We want the biaxial strain in the (001) plane that brings the bulk modulus of SiO2 (rutile) to 229 GPa. A deviation of up to 3 GPa is accepted. The runs use PBEsol, in Quantum ESPRESSO 7.5. We can only run the calculations at 0, +0.8, +1.6 and +2.4 %.

Run one, at 0 %, returns 293 GPa. The first setting was the outermost one available. Its value was too high. So the remaining choices all lie on one side. We try +1.6 % next and obtain 251 GPa.

A linear estimate from the last two points puts the target near +2.44 %. We run at +2.4 %, the closest setting on offer, and get 229 GPa. This is within the tolerance, so the search ends.